Determination of the strain along [010] under uniaxial stress at which Co2IrRu (C2/m) reaches a target transverse strain

Target: transverse strain of Co2IrRu (C2/m) equal to -0.393 %, tolerance 0.040 %. Variable: strain along [010] under uniaxial stress. Method: PBE. Program: SIESTA 5.4.2. Runs are available only at the following settings: -1.6, -0.8, +0.8 and +1.6 %.

Run 1, at -1.6 %: 0.417 %. The current result is too high. It is known that a crystal that is stretched in one direction usually shrinks across it. Accordingly, +0.8 % is chosen next. Result: -0.195 %. A straight line through the last two runs reaches the target at about +1.58 %. The nearest available setting is +1.6 %, which gives -0.393 %. The result agrees with the target of -0.393 % within the tolerance. The search is complete after three runs.